We look for a crystal among 13 crystals of three elements whose effective electron mass is 0.34 mₑ, within 0.02 mₑ. The effective electron mass is calculated with vdW-DF-C09, using SIESTA 5.4.2, for one candidate after the other.

The table below collects the band gap of the candidates, taken from earlier calculations.

```
candidate,structure,band gap (eV)
CdTiO3,I4/mcm,1.8
Sr2SiO4,I4/mmm,4.2
La2MoO6,P-31m,1.6
HfPtS4,P2/m,0.6
GaBP2,P3m1,0.3
Si3CO8,C2/m,2.7
KNbO3,cubic perovskite,1.4
AgGaS2,I-42d,1.0
Zn2GeO4,spinel,1.3
NaBiSe2,R-3m,1.2
Ge3Sn3N8,Pm,0.3
ScGaO3,R3c,3.7
CuBiO2,Immm,0.5
```

Among crystals of three elements, earlier results suggest that the effective electron mass is mostly larger when the band gap is larger. The search makes use of this trend.

A first calculation for Sr2SiO4 gives 0.54 mₑ. That is too high. Moving to a smaller band gap, we take Si3CO8, whose band gap is 2.7 eV. Its result is 0.64 mₑ. The result for Si3CO8 moved away from the target, against the rule of thumb. So the band gap is not all that counts. The search goes on. Since the result is above the target, we look for a smaller band gap. HfPtS4, at 0.6 eV, gives 0.43 mₑ. Since the result is above the target, we look for a smaller band gap. GaBP2, at 0.3 eV, gives 0.31 mₑ. The linear estimate from the last two results is a band gap of about 0.4 eV. The closest remaining candidate is CuBiO2, with 0.5 eV, and it yields 0.34 mₑ. Since this is close enough to 0.34 mₑ, we have found the crystal and stop here after five runs.